### CoPd3Si2Ge2 (Pm): pressure needed for a given lattice parameter c

Goal: find the pressure at which the lattice parameter c of CoPd3Si2Ge2 (Pm) reaches 6.0308 Å, within 0.0040 Å. Calculated with PBEsol in GPAW 26.7.0. The available settings are 0, 3, 6 and 9 GPa. Nothing in between can be run.

First run at 0 GPa: 6.0853 Å. 3 GPa is next, because pressure usually shortens the lattice parameters and the value so far is too high. It gives 6.0577 Å.

From a straight line through the last two results: about 5.9 GPa. Nearest setting, 6 GPa, gives 6.0330 Å. The result is within the tolerance. The search is finished after three runs.

Run list, oldest first:

```
pressure (GPa)   c (Å)
0               6.0853
3               6.0577
6               6.0330
```